A crystal with the wanted mean nearest-neighbour distance among crystals that contain tellurium

We looked for a crystal with a mean nearest-neighbour distance of 2.88 Å, give or take 0.02 Å, among 15 crystals that contain tellurium. Candidates were calculated one by one with MACE-MPA-0 in MACE 0.3.16.

Here is the mean atomic mass of every candidate, known beforehand:

```
candidate    structure  mean atomic mass (u)
Cd4TeSeS2         C2/m                 90.04
Zn4Te2SeS         P2/m                 78.47
SrPbTe2           R-3m                137.50
GeSnSb2Te5          Cm                119.21
HgCdTe2         P6_3mc                142.05
CdCu2GeTe4        Ama2                102.82
Sr2CuTeO6        Fm-3m                 46.24
MnCrTe2           Imm2                 90.53
Co3PdTe4          P2/m                 99.20
GaCuTe2          I-42d                 97.12
Mg2CdHgTe3S       Pmm2                 97.06
Ge3PbTe2Se2       C2/m                104.78
SnTe2        CdI2 type                124.64
Hg5Te2SeS2        I4mm                140.12
Sn3Te2Se         P-3m1                115.05
```

The choice is guided by earlier results for crystals that contain tellurium, where the mean nearest-neighbour distance is mostly larger when the mean atomic mass is higher.

1. A first calculation for MnCrTe2 gives a mean nearest-neighbour distance of 2.83 Å.
2. The result is below the target, so the next candidate should have a higher mean atomic mass. Mg2CdHgTe3S, with 97.06 u, comes out at 2.69 Å.
3. The rule of thumb fails for Mg2CdHgTe3S, whose result is further from the target. So the mean atomic mass alone isn't enough, and the search continues. Since that is too low, we pick Sn3Te2Se, whose mean atomic mass is higher at 115.05 u. Its result is 3.12 Å.
4. Going by a linear estimate through the last two results, the target needs a mean atomic mass of about 105.01 u. Next is Ge3PbTe2Se2, closest at 104.78 u, which gives 2.88 Å.

That fits, so the search stops with this crystal.